We search 12 crystals of four elements for a mean nearest-neighbour distance of 2.4849 Å, within 0.0400 Å. Each candidate needs its own calculation. These use PBEsol in the unnamed code. The mean atomic mass is already known for each candidate. The table lists it.

```
candidate	structure	mean atomic mass (u)
Zr3Ta2MoC6	P3m1	66.97
AgCSN	R3m	41.49
BaMoP2O8	C2/m	35.27
MnPb3Te2Se2	Pm	136.21
HfVW2Si4	Pm	88.68
YBi2BrO4	P4/mmm	81.35
Li2CdGeO4	Pmn2_1	32.86
AlGa3Bi3P	Pmm2	111.76
Ta2Bi3N3O4	I-4m2	91.24
Mg2Cd2Te3Se	C2	91.90
Ni4Bi3AsP4	P1	88.38
AlAsPN	Pmm2	36.72
```

Among crystals of four elements, a higher mean atomic mass mostly goes with a larger mean nearest-neighbour distance. This is known from earlier results. It guides the choice of candidates.

BaMoP2O8 is calculated first. Its mean nearest-neighbour distance is 1.6780 Å. The result is below the target. The next candidate should have a higher mean atomic mass. We take AlGa3Bi3P, whose mean atomic mass is 111.76 u. It gives 2.6151 Å. By a straight line through the last two results, we need a mean atomic mass of about 101.13 u. Mg2Cd2Te3Se has 91.90 u, the nearest value left. Its result is 2.6776 Å. Mg2Cd2Te3Se did not behave as the rule of thumb predicts. Its result moved away from the target. The mean atomic mass is only a rough guide. We go on. We are above the target. Next is Zr3Ta2MoC6, with a lower mean atomic mass of 66.97 u. Its result is 2.2440 Å. The last two results give a linear estimate. The target should lie at a mean atomic mass of about 80.82 u. Among those left, YBi2BrO4 is closest at 81.35 u. It yields 2.3958 Å. A straight line through the last two results puts the target at a mean atomic mass of about 89.79 u. Of the remaining candidates, HfVW2Si4 comes nearest, with 88.68 u. It gives 2.4818 Å. With 2.4818 Å, HfVW2Si4 hits the target. The search ends after six runs.